We search for the share of Se replaced by Te that brings the lattice parameter c of Sb4Se3S3 (P2_1/m) to 12.17 Å, allowing 0.03 Å, using PBE+D3(BJ) in VASP. Calculations can be done at 0, 16.7, 66.7, 83.3 and 100 % only, which sets the resolution of the answer.

A first run at 0 % yields 11.46 Å. Run one was made at the edge of the available settings. Its value was too low, which leaves settings on one side only. Setting 16.7 % comes next and gives 11.53 Å. The value moved toward the target without reaching it. At 66.7 %, further on, the result is 11.92 Å. Drawing a straight line through the last two points gives about 99 %. The nearest setting we can use, 100 %, yields 12.16 Å. That meets the target of 12.17 Å within the tolerance. The search ends after four runs.